The question was which of 8 crystals of three elements would reach a minimum direct gap of 1.134 eV, to within 0.050 eV. To answer it, the minimum direct gap was calculated for one candidate after another with r2SCAN+D3(BJ)-ATM, using the unnamed code. All crystals had first been relaxed with PBE+D3(BJ), and these structures were then used for the calculations. The table below gives the mean atomic mass of every candidate, which was known before the search.

| candidate | mean atomic mass (u) |
|---|---|
| V2Mo2O11 (R-3m) | 31.3 |
| AlB3N4 (Imm2) | 14.4 |
| Bi3SbTe6 (Cm) | 151.4 |
| MgSn3O4 (Cm) | 55.6 |
| CaAsTe3 (R-3) | 99.6 |
| Sn3Se2S4 (P-1) | 71.4 |
| HfSnSe4 (P-3m1) | 102.2 |
| BiSbTe3 (Cm) | 142.7 |

For crystals of three elements, earlier results had shown that a higher mean atomic mass mostly went with a smaller minimum direct gap. The next candidate was chosen with this in mind.

For the first candidate, MgSn3O4, the minimum direct gap was 1.640 eV. Because the result was too high, the search turned to a higher mean atomic mass. Sn3Se2S4, with a mean atomic mass of 71.4 u, gave 1.379 eV. From a straight line through the last two results, the target corresponded to a mean atomic mass of about 86.2 u. Among the candidates left, CaAsTe3 was nearest at 99.6 u. Its result was 1.104 eV. This crystal was therefore the one sought, found after three runs.